# Searching crystals that contain nitrogen for a target estimated Vickers hardness

The search covers 13 crystals that contain nitrogen and seeks an estimated Vickers hardness of 18 GPa, within 1 GPa. The estimated Vickers hardness of each candidate is calculated separately with PBEsol in the unnamed plane-wave code. The table below lists the formation energy of every candidate, taken from earlier calculations.

| candidate | structure | formation energy (eV/atom) |
|---|---|---|
| AlGa5N6 | P3m1 | -0.731 |
| GaIn3N4 | Pm | -0.109 |
| Al2Ga2InN5 | Imm2 | -0.776 |
| Ga2InN3 | I-4m2 | -0.343 |
| GeSn2N4 | I-42d | 0.113 |
| Ge5SnN8 | R-3m | -0.019 |
| B2PN | Cm | -0.494 |
| Al2Ga3InAsN5 | P3 | -0.592 |
| B6PN5 | Cm | -0.847 |
| AlB5N6 | P3m1 | -1.129 |
| In5AsP3N | R3m | -0.045 |
| AlGa3In2N6 | P31m | -0.502 |
| Al2PN | P3m1 | -0.690 |

For crystals that contain nitrogen, earlier results indicate that the formation energy and the estimated Vickers hardness mostly move in opposite directions: a higher formation energy tends to accompany a smaller value of estimated Vickers hardness. The choice of candidates follows this.

The search starts with In5AsP3N, whose estimated Vickers hardness comes out as 4 GPa.

Too low a value calls for a lower formation energy, so AlGa3In2N6 (-0.502 eV/atom) follows. It gives 13 GPa.

A straight line through the last two results places the target at a formation energy of about -0.756 eV/atom. Of the remaining candidates, Al2Ga2InN5 comes closest with -0.776 eV/atom, and it gives 14 GPa.

To raise the value, the next candidate is B6PN5, with a lower formation energy of -0.847 eV/atom. Its result is 45 GPa.

Taken together with the rule that guided the search, the results so far place the formation energy of the wanted crystal between -0.847 eV/atom and -0.776 eV/atom. None of the untried candidates has a formation energy in that interval, so the search ends here after four runs. The closest result was that of Al2Ga2InN5, at 14 GPa.